LiGaS2 (Pna2_1), band gap. Want 3.102 eV, within 0.010 eV. Will scan thickness of a film with (010) faces. PBEsol calculations in GPAW. Settings are limited to 3.9, 7.9, 11.8 and 15.8 Å. Other values cannot be run.

Run 1, at 11.8 Å, gives 2.896 eV. Too low. One run does not show which way to go. Second run at 15.8 Å: 2.890 eV. Last step made it worse. Reversed to 7.9 Å. Value: 2.900 eV. Good direction. Not enough. Tried 3.9 Å: 3.107 eV. This meets the target of 3.102 eV. Done after four runs.